We seek the strain along [100] under uniaxial stress at which the band gap of Ge6SnTe6Se (Cm) comes to 0.305 eV, within 0.008 eV. Each run is a calculation with PBEsol in GPAW 26.7.0. The crystal structures had been relaxed beforehand with a different method, PBE. Runs are possible at 0, +1.5, +3 and +4.5 % and at no other setting.

The first run, at 0 %, gives 0.430 eV. The opening run sat at one end of the range of settings. Its value is too high. This leaves only the settings on one side. The search continues with +3 %, which yields 0.308 eV. The tolerance is satisfied. The search therefore ends.